The strain along [100] under uniaxial stress at which SiGeO4 (Cmmm) attains a given transverse strain

The strain along [100] under uniaxial stress is sought at which SiGeO4 (Cmmm) has a transverse strain of -0.19 %, within 0.02 %, using calculations with PBEsol in VASP. Calculations are available only at -1.5, -0.75, +0.75 and +1.5 %.

At -1.5 %, the first run yields 0.21 %. The value so far is too high. Since a crystal that is stretched in one direction usually shrinks across it, the next setting is +0.75 %, which gives -0.09 %. Drawn through the last two runs, a straight line meets the target at about +1.50 %. The next run is at +1.5 %, the nearest setting, and gives -0.18 %. This falls within the tolerance, which concludes the search.